Selecting a crystal by Debye temperature from a set of crystals that contain tin

Consider 11 crystals that contain tin. Using PET-OMAD-S in UPET 0.3.1, we calculate the Debye temperature candidate by candidate until one reaches 209.66 K within 7.00 K. The table below lists, for each candidate, the volume per atom obtained in earlier calculations.

| candidate | structure | volume per atom (Å³) |
|---|---|---|
| HgSnSe2 | P4/mmm | 24.17 |
| SnPbSe2 | R-3m | 27.38 |
| Ge4SnTe2S3 | R3m | 22.90 |
| HfNiSn | half-Heusler | 18.39 |
| CdCu2SnTeSe3 | Aem2 | 25.28 |
| Ag5PdSn2 | Pmm2 | 17.58 |
| Si4GeSn | I-4m2 | 22.52 |
| GaAgSnS4 | I-4 | 23.26 |
| Zn4SiSn3P8 | C2 | 21.36 |
| HfSnN2 | Ima2 | 16.61 |
| GeSn2Pb | Pm | 33.15 |

Earlier results for crystals that contain tin show that volume per atom and Debye temperature mostly move in opposite directions, so that a larger volume per atom tends to go with a smaller value of Debye temperature. We use this to guide the choice among the candidates.

1. First we calculate GaAgSnS4 and obtain a Debye temperature of 235.84 K.
2. Since the result is too high, we choose CdCu2SnTeSe3, whose volume per atom of 25.28 Å³ is larger. The calculation gives 202.67 K.

The result meets the condition, so this is the crystal sought, found after two runs.